# Selection of a crystal by maximum zone-centre phonon frequency without LO shift from crystals that contain strontium

To identify which of 15 crystals that contain strontium reaches a maximum zone-centre phonon frequency without LO shift of 2052.6 cm⁻¹, within 30.0 cm⁻¹, the candidates are calculated in turn with PBE in Quantum ESPRESSO 7.5.

The table below lists the mean nearest-neighbour distance of the candidates as known from earlier calculations.

| candidate | structure | mean nearest-neighbour distance (Å) |
|---|---|---|
| SrCl2 | fluorite | 3.048 |
| SrF2 | fluorite | 2.532 |
| SrCN2 | R-3m | 1.590 |
| SrTi2PbO6 | P4mm | 2.025 |
| Sr2ZnWO6 | Fm-3m | 2.128 |
| Sr2TiSnO6 | I4/m | 2.115 |
| SrSb2O6 | P-31m | 2.089 |
| Sr3CdF8 | Pm-3m | 2.458 |
| Ba2SrPbO | P4/mmm | 2.921 |
| Sr2CaMoO6 | Fm-3m | 2.156 |
| SrFeCO2 | P4/mmm | 2.084 |
| Ba2SrTi3O9 | Pmm2 | 2.078 |
| RbSrIBr2 | P4/mmm | 3.288 |
| SrSi2 | CdI2 type | 2.679 |
| SrP2 | I4/mmm | 2.387 |

Earlier results for crystals that contain strontium show that a larger mean nearest-neighbour distance mostly goes with a lower maximum zone-centre phonon frequency without LO shift. This is used to guide the choice.

A maximum zone-centre phonon frequency without LO shift of 757.2 cm⁻¹ is obtained for the first candidate, Sr2TiSnO6. Too low a value is obtained, so the search moves to a smaller mean nearest-neighbour distance. For SrCN2, with 1.590 Å, the result is 2032.1 cm⁻¹. The crystal sought is thus found after two runs.